This search covers 9 films that contain tantalum. It looks for a work function of 3.9 eV, within 0.1 eV. Each run is an r2SCAN calculation in GPAW 26.7.0 for a single candidate. For each candidate, the mean nearest-neighbour distance was calculated earlier. The table below collects these values.

```
candidate      crystal structure    film  mean nearest-neighbour distance (Å)
HfTa2Ge6(001)               C222  13.7 Å                                 2.67
TaC(001)               rock salt  11.2 Å                                 2.18
TaVRu2(110)               P4/mmm  10.3 Å                                 2.57
TaP(110)                  I4_1md   5.9 Å                                 2.46
TiTaSi4(110)                F222   8.3 Å                                 2.51
TaTe4(100)                P4/mcc  13.3 Å                                 2.88
HfTa2Si6(001)               C222  13.3 Å                                 2.58
Hf2TaC3(010)                Immm   9.1 Å                                 2.22
TaNb2Al9(001)               Immm   5.7 Å                                 2.70
```

Guide for the search: earlier results for films that contain tantalum. In these, the work function is mostly larger where the mean nearest-neighbour distance is larger.

1. The first candidate is TaC(001). Its work function comes out as 3.6 eV.
2. The result falls short. The search moves to a larger mean nearest-neighbour distance. The candidate is Hf2TaC3(010), at 2.22 Å. The result is 3.6 eV.
3. The last result is too low. A crystal with a larger mean nearest-neighbour distance is next. This is TaP(110), with a mean nearest-neighbour distance of 2.46 Å. It gives 3.9 eV.

The tolerance is met. This crystal is the result of the search.